## Choice of biaxial strain in the (001) plane for a target density in SiGeN2O (Cm)

Task: find the biaxial strain in the (001) plane that brings the density of SiGeN2O (Cm) to 3.87 g/cm³ (tolerance 0.01 g/cm³). Method: SCAN, program: VASP 6.6.1. Runs can be carried out at -3.6, -2.4, -1.2 and 0 % and at no other setting.

At 0 %, the first run yields 3.73 g/cm³. The last result is too low, and stretching a crystal usually lowers its density. Accordingly, -2.4 % is tried next. It yields 3.87 g/cm³. The tolerance is met, so no further run is needed.